For Co2CuAg (P2/m), we look for the biaxial strain in the (001) plane that gives a volume per atom of 13.20 Å³, accepting a deviation of 0.02 Å³. The runs are done with LAMMPS at the EAM level. For this question, only the settings 0, +0.75, +1.5 and +2.25 % are open to us in the runs.

The first run, at 0 %, gives 13.07 Å³.

Known from physics: stretching a crystal usually gives it more volume. With the current value too low, the search moves to +1.5 % and obtains 13.30 Å³.

The last two runs, joined by a straight line, point to roughly +0.85 %. At +0.75 %, the nearest setting available, the result is 13.19 Å³.

With this, the target of 13.20 Å³ is met within the tolerance, and the search stops.